The aim is to set the biaxial strain in the (0001) plane so that SiO2 (P3_121) reaches a minimum direct gap of 6.67 eV, to within 0.01 eV. Calculations with MS2 in VASP 6.6.1 are used for this. We can only run the calculations at -3, -2, -1 and 0 %.

Run one, at 0 %, returns 6.59 eV. Starting at an extreme setting gave a value that was too low. Only one direction is now open. The next run uses -2 % and returns 6.67 eV. This is within the tolerance, so the search ends.